You wanted to know what pressure brings the lattice parameter a of TaVSe5 (I4mm) to 6.677 Å, give or take 0.002 Å. I ran PET-MAD-S 1.6 calculations in UPET 0.3.1 to find out. I should mention that I'm limited to 0, 0.5, 1, 1.5 and 2 GPa, and runs at any other setting aren't possible.

The first run, at 0.5 GPa, gave 6.690 Å. So far the value had come out too high. As pressure usually shortens the lattice parameters, the sensible next step was 1.5 GPa, and that run gave 6.668 Å. A straight line through the last two runs reaches the target at about 1.09 GPa. The nearest available setting is 1 GPa, which gave 6.678 Å. That falls within the tolerance, so no further runs were needed.

All the runs are set out below in chronological order.

```
pressure (GPa)  a (Å)
0.5             6.690
1.5             6.668
1               6.678
```